### Finding the strain along [110] under uniaxial stress that gives In6SbAs2P3 (P-4m2) a chosen volume per atom

Target: a volume per atom of 27.470 Å³ for In6SbAs2P3 (P-4m2), within 0.010 Å³. The setting to vary is the strain along [110] under uniaxial stress. All runs use PET-OMAD-S in UPET. The search is limited to -3.6, -2.4, -1.2 and 0 %. Runs cannot be made at any other setting.

The first run is at 0 %. It gives 27.733 Å³. The value so far is too high. It is known that stretching a crystal usually gives it more volume. The next setting is therefore −2.4 %. It gives 27.556 Å³.

The last two runs define a straight line. It meets the target near −3.6 %. The run is made at −3.6 %, the nearest setting, and gives 27.466 Å³. This is within the tolerance. The search ends.